We look for a crystal among 15 crystals of space group R-3m whose mean nearest-neighbour distance is 2.04 Å, within 0.04 Å. The mean nearest-neighbour distance is calculated with MACE-MPA-0+D3(BJ), using MACE, for one candidate after the other.

We already have the mean atomic mass for all candidates, as listed below.

| candidate | mean atomic mass (u) |
|---|---|
| Ca3P2O8 | 24 |
| Sr2CuBrO2 | 58 |
| SiGe5N8 | 36 |
| MgGeN2 | 31 |
| YSc2In2N5 | 48 |
| ScAl2CNO | 23 |
| Mg3Zn2O5 | 28 |
| GaAl3N4 | 26 |
| La2GeBr2 | 102 |
| NaCoO2 | 28 |
| Bi2Se3 | 131 |
| Na3AgO2 | 35 |
| Sc2Te3 | 95 |
| NiI2 | 104 |
| CaCl2 | 37 |

Among crystals of space group R-3m, earlier results suggest that the mean nearest-neighbour distance is mostly larger when the mean atomic mass is higher. The search makes use of this trend.

The first candidate is ScAl2CNO, with a mean nearest-neighbour distance of 1.96 Å. Since the result is below the target, we look for a higher mean atomic mass. MgGeN2, at 31 u, gives 2.09 Å. The value lies above the target. We therefore choose a crystal with a lower mean atomic mass, namely GaAl3N4 (26 u), which gives 2.03 Å. This result meets the tolerance, so this crystal is the one we wanted.